For ScGa2InO6 (P3m1), the biaxial strain in the (0001) plane is sought at which the mean nearest-neighbour distance equals 2.0211 Å, with a tolerance of 0.0005 Å. The values are obtained from calculations with PBEsol in VASP. Calculations can be performed only at the following settings: -0.5, 0, +0.5 and +1 %.

The starting point is +0.5 %, which gives 2.0179 Å. It is known that stretching a crystal usually moves its atoms apart. As the value at this stage is too low, the search proceeds to +1 %, which gives 2.0210 Å. The target is thereby reached within the tolerance, and the search closes after two runs.